Here's a search for the share of C replaced by Ge at which TiTa2NbC4 (Cmmm) has a lattice parameter b of 9.1926 Å (tolerance 0.0200 Å). All runs are PET-MAD-S 1.6, done in UPET. For reference, the setup only allows runs at 0, 6.25, 12.5 and 25 %.

At 0 %, the first calculation comes out at 8.8669 Å. That first value was too low, and because it came from the setting at the edge of the range, there's just one direction left to try. 12.5 % came next and gave 9.0281 Å.

Going by a straight line through the previous two points, the target should be near 25.3 %. At 25 %, the nearest setting on offer, the result is 9.1904 Å. This one is inside the tolerance, which ends the search.